Task: find the biaxial strain in the (001) plane at which the band gap of Al2GaN3 (Cm) reaches 3.20 eV, within 0.01 eV. Each trial is a PBE calculation in VASP. You may choose from -1, -0.5, 0, +0.5 and +1 %, and no other settings are possible.

At 0 %, the first run gives 3.15 eV.

With the result below the target and only one run done, the direction is unclear. A run at +1 % gives 3.03 eV.

Drawing a straight line through the last two results gives an estimate of about −0.42 %. We run at −0.5 %, the nearest available setting, and get 3.18 eV.

The last step went the right way but not far enough, so the next run is at −1 %. It gives 3.20 eV.

That is close enough to 3.20 eV to lie within the tolerance, so the search stops after four runs.